**Matching a chosen volume per atom within a set of crystals of space group P-3m1 that contain nickel**

We want to find, among 9 crystals of space group P-3m1 that contain nickel, one with a volume per atom of 18.234 Å³ give or take 0.300 Å³. Each candidate is calculated in turn using GPAW 26.7.0 with PBE.

The table below lists the mean atomic mass of each candidate, which is already known.

```
candidate  mean atomic mass (u)
NiIr2Si6                     68
Al3NiCu2                     44
Al3NiRu2                     57
Ni3PdSi2                     56
In3Ni2                       92
Cr5NiTe6                     90
Co2NiSi6                     38
NiPtTe2                     127
CoNi2Si6                     38
```

For crystals of space group P-3m1 that contain nickel, earlier calculations suggest that mean atomic mass and volume per atom tend to rise together. The choice of the next candidate follows this trend.

First up is Al3NiRu2. The calculation gives a volume per atom of 13.082 Å³.

Below target. Going to a higher mean atomic mass, we calculate In3Ni2 (92 u) and get 18.139 Å³.

The result lies within the tolerance, which makes this crystal the answer.